### Tuning the lattice parameter a of Li2MgSnS4 (Pc) by share of S replaced by Se

For Li2MgSnS4 (Pc), we want the share of S replaced by Se at which its lattice parameter a equals 6.674 Å within 0.020 Å. Runs with r2SCAN in VASP 6.6.1 settle this. The settings available for the runs were 0, 12.5, 50, 75 and 100 %, and no others.

The search begins at 100 %, with a result of 6.792 Å.

With the first run at an extreme setting and its value too high, every remaining setting lies on one side of it. Of these, we take 50 % next, and it gives 6.599 Å.

A straight line through the last two runs reaches the target at about 69 %. The nearest available setting is 75 %, which gives 6.685 Å.

The result is within the tolerance, so the search is complete after three runs in total.